Among 11 crystals of two elements, which one has a refractive index close to 1.31? We accept anything within 0.06. Each run is a PBE calculation in Quantum ESPRESSO 7.5. The atoms were not relaxed in these runs. That step had been done before, with PBEsol. Here is the band gap of each candidate. We know these from earlier calculations.

```
candidate    structure  band gap (eV)
Si3N4           P6_3/m           4.32
SiC           wurtzite           2.29
BeF2            P6_222           8.20
LiF          rock salt           9.20
SrF2          fluorite           7.07
PbBr2           rutile           2.49
GaP        zinc blende           1.59
Si3N4            Fd-3m           3.41
CaF2          fluorite           7.45
AlP        zinc blende           1.59
BaF2          fluorite           6.86
```

Here is a rule of thumb for crystals of two elements. When the band gap is larger, the refractive index is mostly lower. Earlier results support this, and we use it to choose.

First up is SiC, which gives 2.65.

Too high. We move to CaF2, whose band gap is larger at 7.45 eV. That gives 1.51.

Draw a straight line through the last two results. It puts the target at a band gap of about 8.36 eV. Of the crystals left, BeF2 comes nearest, at 8.20 eV. It gives 1.32.

This meets 1.31 within the tolerance. So the search has found its crystal.